## Finding the biaxial strain in the (0001) plane that gives ZnBeTeSe (P3m1) a target phonon-limited electron mobility at 300 K normal to the strained plane

Target: a phonon-limited electron mobility at 300 K normal to the strained plane of 944 cm²/(V s) for ZnBeTeSe (P3m1), within 7 cm²/(V s). Setting varied: biaxial strain in the (0001) plane. Each run is calculated with PBEsol in Quantum ESPRESSO 7.5. Mobilities combine HSE06 bands (VASP) with GGA electron–phonon couplings (Quantum ESPRESSO). Only the settings -1.5, -1, -0.5 and 0 % are supported for runs.

The first run, at 0 %, gives 817 cm²/(V s). Only settings on one side of the first run remain, since that run sat at the end of the range and fell below the target. Running -1 % gives 896 cm²/(V s). Drawing a straight line through the last two results puts the target near -1.61 %. The next run uses -1.5 % and gives 948 cm²/(V s). The target of 944 cm²/(V s) is met within the tolerance after three runs.

All runs from the steps above are collected in the following table in chronological order.

<table>
<tr><th>strain (%)</th><th>phonon-limited electron mobility at 300 K normal to the strained plane (cm²/(V s))</th></tr>
<tr><td>0</td><td>817</td></tr>
<tr><td>-1</td><td>896</td></tr>
<tr><td>-1.5</td><td>948</td></tr>
</table>